## Searching crystals of three elements for a given minimum direct gap

Here the search is over 11 crystals of three elements for a minimum direct gap of 0.5 eV, allowing 0.1 eV. The calculations are done one at a time with PBEsol in GPAW.

Earlier calculations give the formation energy for every candidate, listed below.

```
candidate  structure  formation energy (eV/atom)
LiAuCl2       P4/mmm                     −0.6399
InCuBr4         R-3m                     −0.5290
SrCa3O4         C2/m                     −2.9445
SnSiO4         F-43m                     −1.9785
KCuTe         P4/nmm                     −0.5021
RbAuTe          Pmma                     −0.6208
ScAlAs2        P-4m2                     −0.5581
AlGa2Sb3      C222_1                     −0.1304
ZnAl2S4       spinel                     −1.0822
Cs2NaI3        P-3m1                     −1.5960
Mg2Zn5O7          Cm                     −1.7946
```

Earlier results for crystals of three elements suggest that a higher formation energy usually goes with a smaller minimum direct gap, and we use that to guide the choice. For the first calculation I took SnSiO4. The result is 3.0 eV. Since the result is too high, I moved to a crystal with a higher formation energy, namely AlGa2Sb3 (−0.1304 eV/atom), which gives 0.5 eV. So this is the one, and the search ends after two runs.